**Candidate search by ionisation energy across films with (11-20) faces**

Using the unnamed code with r2SCAN+D3(BJ), 10 films with (11-20) faces are screened one at a time for an ionisation energy of 5.3 eV, within 0.1 eV. The crystal structures had been relaxed with r2SCAN before these calculations.

Known values of the band gap, from earlier calculations, are as follows.

| candidate | crystal structure | film | band gap (eV) |
|---|---|---|---|
| Ga3InSb2As2(11-20) | P3m1 | 10.7 Å | 0.890 |
| Zn2Cd3Se2S3(11-20) | R3m | 6.1 Å | 2.211 |
| ZnCdSeS(11-20) | R3m | 10.0 Å | 1.976 |
| In3AsP2(11-20) | P3m1 | 8.5 Å | 1.457 |
| ScGa3C3(11-20) | P-6m2 | 6.9 Å | 0.500 |
| In5P3N2(11-20) | R3m | 7.8 Å | 0.883 |
| CdSnO3(11-20) | R-3 | 5.5 Å | 1.832 |
| LuGaO3(11-20) | R3c | 5.4 Å | 3.235 |
| Zn5Te4Se(11-20) | R3m | 8.5 Å | 2.235 |
| ZnCdTe2(11-20) | P3m1 | 8.8 Å | 2.249 |

Within films with (11-20) faces, the band gap and the ionisation energy have tended to rise together: those with a larger band gap mostly have a higher ionisation energy. This informs the choice.

First up is LuGaO3(11-20), at 6.6 eV. Next, CdSnO3(11-20), picked for its smaller band gap of 1.832 eV because the last value was too high. It returns 6.9 eV. Against expectation, CdSnO3(11-20) lands further from the target. Band gap alone does not decide the outcome, and the search goes on. With the result too high, the search moves to ScGa3C3(11-20), whose band gap is 0.500 eV, a smaller value. It yields 3.8 eV. Linear estimate from the last two results: a band gap of about 1.145 eV. The closest candidate left is Ga3InSb2As2(11-20), at 0.890 eV, which yields 4.9 eV. That is too low, so a crystal with a larger band gap is next: In3AsP2(11-20), with a band gap of 1.457 eV. It gives 5.3 eV. Since this crystal fits, the search stops after five runs.